**A target work function among films with (010) faces**

Which of 12 films with (010) faces has a work function of 4.502 eV, within 0.060 eV, is settled here by calculating the candidates one after another with PW91 in SIESTA. For each candidate, the mean nearest-neighbour distance is already known from earlier calculations and is given in the following table.

| candidate | crystal structure | film | mean nearest-neighbour distance (Å) |
|---|---|---|---|
| V3Ga(010) | Cmmm | 8.3 Å | 2.542 |
| Ti2Si2GeC(010) | – | 8 Å, C at the surface | 2.353 |
| NiIrGe2(010) | P2_1/m | 7.2 Å | 2.402 |
| TiPdSi2(010) | Pmn2_1 | 11.8 Å | 2.520 |
| PtIrSi2(010) | P2_1/m | 7.1 Å | 2.377 |
| RuWO4(010) | Cmmm | 3.4 Å | 1.954 |
| Ti2Si2GeSn(010) | – | 8 Å, Sn at the surface | 2.562 |
| CoAuSi2(010) | Pmn2_1 | 11.0 Å | 2.356 |
| Ti2TaSi2Ge(010) | – | 8 Å, Ta at the surface | 2.522 |
| TiSiGe(010) | – | 8 Å, Ge at the surface | 2.532 |
| YPt(010) | Pnma | 6.7 Å | 2.851 |
| AlMo3(010) | Immm | 6.6 Å | 2.654 |

For films with (010) faces, earlier results indicate that a larger mean nearest-neighbour distance usually comes with a smaller work function. The search uses this as a guide.

1. The first candidate is V3Ga(010), with a work function of 4.211 eV.
2. With the value too low, NiIrGe2(010) follows, having a smaller mean nearest-neighbour distance of 2.402 Å. It gives 4.508 eV.

Here the tolerance is met, and this crystal is the one that was looked for.